Which of 8 crystals of space group Pbca has a mean nearest-neighbour distance of 2.10 Å, within 0.02 Å? The mean nearest-neighbour distance is calculated for one candidate at a time with PBE in the unnamed plane-wave code. The following table gives the mean atomic mass, already known, for each candidate.

| candidate | mean atomic mass (u) |
|---|---|
| TiO2 | 27 |
| CdAs | 94 |
| TaO2 | 71 |
| PdSe2 | 88 |
| WSe3 | 105 |
| HfO2 | 70 |
| CdP | 72 |
| CdSb | 117 |

In earlier results on crystals of space group Pbca, the mean nearest-neighbour distance was mostly larger for those with a higher mean atomic mass. This trend guides the choice.

1. We begin with CdSb. Its mean nearest-neighbour distance comes out as 2.86 Å.
2. The result lies above the target. A crystal with a lower mean atomic mass comes next, HfO2 (70 u), and gives 2.11 Å.

This is the crystal the search was looking for. It took two runs.